Matching a required density among crystals of space group Cm

Among 13 crystals of space group Cm, one with a density of 6.6 g/cm³, within 0.1 g/cm³, is sought. Calculations use PET-MAD-S 1.6+D3(BJ) in UPET, one candidate per run.

Candidates and their mean atomic mass, known beforehand:

```
candidate    mean atomic mass (u)
GaIn3TeSe3                   97.3
CdHg2S3                     101.6
GaInAs2                      83.6
Ga3In3Sb2P4                  76.8
Al2Ga2InAs5                  68.3
Ga2InP3                      57.9
MoSeS                        69.0
Cd5PbSe3S3                   91.9
Tl2Pt4Bi3I3                 183.1
In3AsP2                      80.2
TaNbO5                       50.6
In3TeSeS                     97.2
ZrTi3O8                      30.2
```

Earlier results for crystals of space group Cm mostly pair a higher mean atomic mass with a higher density. The next candidate is chosen on that basis. First run: Cd5PbSe3S3, giving 5.5 g/cm³. The value is too low. CdHg2S3, whose mean atomic mass is higher at 101.6 u, gives 6.6 g/cm³. With this result inside the tolerance, this crystal is the answer. The search ends.